The aim was to find the biaxial strain in the (11-20) plane at which Mg3Sb2 (P-3m1) attained a band gap of 0.497 eV within 0.006 eV. Calculations were performed with r2SCAN in VASP 6.6.1. Only the settings -1, -0.5, 0, +0.5 and +1 % were available for the calculations.

At +1 %, the initial run resulted in 0.558 eV.

With the first result too high at an end of the available range, all remaining candidates lay on a single side. +0.5 % was tried next and gave 0.557 eV.

The last step went in the right direction but not far enough, so the next run was made further on, at 0 %. It gave 0.556 eV.

Continuing in the same direction beyond the last setting, a run at -0.5 % gave 0.500 eV.

This met the target of 0.497 eV within the tolerance, completing the search after four runs.